The task was to find, by calculation with PBE in VASP 6.6.1, the pressure at which La2ZnNiS6 (R-3) has a mean nearest-neighbour distance of 2.432 Å within 0.001 Å. Keep in mind that we can run it at 0, 1, 2 and 4 GPa, and at no other setting.

I started at 0 GPa, which gave 2.447 Å. Up to now the value is too high. It is known that pressure usually brings the atoms closer together. Following that, the search moves on to 1 GPa, where the result is 2.439 Å.

A straight line through the last two runs reaches the target at about 1.9 GPa. The nearest setting available is 2 GPa, which gave 2.432 Å. This result is close enough to 2.432 Å, so no further runs are needed. The search took three runs in total.